The question here is which biaxial strain in the (010) plane gives Zn2Cd4Te5Se (Pmm2) a density of 5.75 g/cm³, to within 0.01 g/cm³. Calculations with Stillinger-Weber, run in LAMMPS, are used to answer it. We can perform runs at 0, +0.8, +1.6 and +2.4 %, but at no other settings.

Starting at 0 %, the result is 5.80 g/cm³. The value so far is too high. Since stretching a crystal usually lowers its density, the next run moves to +1.6 %, which gives 5.69 g/cm³.

Assuming a straight-line dependence through the last two runs, the target would be met at about +0.73 %. At +0.8 %, the nearest available setting, the result is 5.74 g/cm³. With this the target of 5.75 g/cm³ is met within the tolerance, and the search is complete.